The task is to find, among 12 crystals that contain lead, one whose maximum zone-centre phonon frequency without LO shift is 604 cm⁻¹ to within 20 cm⁻¹. Each candidate is calculated separately with MACE-MPA-0 in MACE. We begin from earlier calculations, which give the following volume per atom for the candidates.

```
candidate	structure	volume per atom (Å³)
BaSrPb2O6	Imm2	15.90
ZrNbPb2O6	I4mm	14.78
LiSiPb	P6_3/mmc	21.70
Mg5PbTe5Se	P3m1	35.34
Mg2CdPb	Pmm2	24.35
PtPbTeS	R3m	24.32
Rh2Pb2O5	P4/mmm	14.15
Ge3PbTe2Se2	C2/m	26.86
Si5Pb	P3m1	23.46
Si6GePb2C7	P3m1	13.60
NbCoPb	half-Heusler	18.84
MoPb2	I4/mmm	22.49
```

The choice is guided by earlier results for crystals that contain lead, in which a larger volume per atom mostly comes with a lower maximum zone-centre phonon frequency without LO shift. We begin with Mg2CdPb. Its maximum zone-centre phonon frequency without LO shift comes out as 181 cm⁻¹. Since the value is too low, we choose Si6GePb2C7, whose volume per atom is smaller, at 13.60 Å³. Its result is 836 cm⁻¹. A straight line through the last two results puts the target at a volume per atom of about 17.41 Å³. Among the remaining candidates, NbCoPb comes nearest, with 18.84 Å³, and gives 230 cm⁻¹. A linear estimate based on the last two results points to a volume per atom of about 15.61 Å³. We take BaSrPb2O6, whose volume per atom of 15.90 Å³ is closest among those left, and get 606 cm⁻¹. Its value matches the target of 604 cm⁻¹ within the tolerance, and the search stops after four runs.